**Crystals that contain cadmium: screening for a given effective electron mass**

Which of these 12 crystals that contain cadmium has an effective electron mass of 0.58 mₑ, within 0.02 mₑ? I calculated the effective electron mass with PBE in CP2K 2026.2, one candidate at a time.

From earlier calculations I have the band gap for every candidate:

```
candidate    structure  band gap (eV)
CdSe          wurtzite            0.5
CdPb3Te2Se2        R3m            0.6
CaCdF4            Cmmm            4.4
Cd6Te4SeS           P3            0.3
Cd2ClOF           Cmme            1.0
Zn5CdSe2S4        P3m1            1.3
CdSnF6             R-3            3.8
Li2CdSiO4         C2/m            2.2
CdF2            rutile            2.9
CdSnO3             R-3            0.7
Mg3ZnCdO5           Cm            1.5
BaCdCl2F2         R-3m            2.6
```

Earlier results for crystals that contain cadmium show that those with a larger band gap mostly have a larger effective electron mass. I used this to guide the choice. First candidate: Li2CdSiO4, with 0.42 mₑ. Since the result is below the target, I picked CdSnF6, with a larger band gap of 3.8 eV. Its result is 0.54 mₑ. Drawing a straight line through the last two results points to a band gap near 4.3 eV. I ran CaCdF4, with 4.4 eV, and got 0.58 mₑ. That matches the target of 0.58 mₑ within the tolerance, so this crystal is the one, found after three runs.